At which biaxial strain in the (0001) plane does the minimum direct gap of Rb2Sn2O3 (R-3m) come to 2.683 eV, within 0.006 eV? This is answered by GLLB-SC calculations carried out in GPAW. Relaxation of the crystal structures had been carried out with PBE in advance. Runs are restricted to -0.5, 0, +0.5 and +1 %, and no other settings can be used.

The calculation at 0 % yields 2.666 eV. The value is too low. To find which way to go, a run at +1 % is made, giving 2.721 eV.

Linear estimation from the last two runs gives about +0.31 %. The run is made at +0.5 %, the closest available, with the result 2.694 eV. No setting meets the target. The target of 2.683 eV lies between the results for the neighbouring settings 0 % and +0.5 %, but neither result is within the tolerance. The closest is +0.5 %, with 2.694 eV. A straight-line interpolation between the two reaches the target at about +0.30 %.